Finding the biaxial strain in the (110) plane that gives CrCo2Si (Heusler) the wanted mean nearest-neighbour distance

Which biaxial strain in the (110) plane gives CrCo2Si (Heusler) a mean nearest-neighbour distance of 2.336 Å, within 0.006 Å? Calculations with PBEsol in VASP will tell us. Before guessing, remember that the setting can only be -4.5, -3, -1.5 and 0 %, because those are the runs we are able to do.

Starting with 0 %, the result is 2.410 Å. We are too high at this point. The physics helps here: stretching a crystal usually moves its atoms apart. So we move to -3 %, and that gives 2.335 Å. Here the result is inside the tolerance, and the search is done after two runs.